## Finding the strain along [110] under uniaxial stress that gives Sr2HfNbO6 (P4/mmm) a target density

At which strain along [110] under uniaxial stress does the density of Sr2HfNbO6 (P4/mmm) reach 6.735 g/cm³, within 0.005 g/cm³? I answer this with PET-OMAD-S calculations in UPET 0.3.1. The available settings are 0, +0.75, +1.5 and +2.25 %, and I have no runs between them.

I start at +1.5 %, which gives 6.671 g/cm³. The value so far is too low. Since stretching a crystal usually lowers its density, I moved to 0 %, which gave 6.733 g/cm³. This falls within the tolerance, so I ended the search.